Goal: a density of 2.2 g/cm³ (tolerance 0.1 g/cm³) for Si (C2/m), by adjusting the share of Si replaced by Ge. Method: r2SCAN in GPAW. I can only run calculations at the following settings: 0, 37.5, 62.5, 75 and 100 %.

At 100 %, the first result was 5.1 g/cm³.

I started at the end of the available range and got a value that was too high. That leaves only the settings on one side, and I continued with 62.5 %, which gave 4.1 g/cm³.

The direction was right, the step too small. At 37.5 % I obtained 3.4 g/cm³.

The value moved the right way, but not enough. The next run, at 0 %, gave 2.2 g/cm³.

The result lies within the tolerance of the target, so no further runs are needed.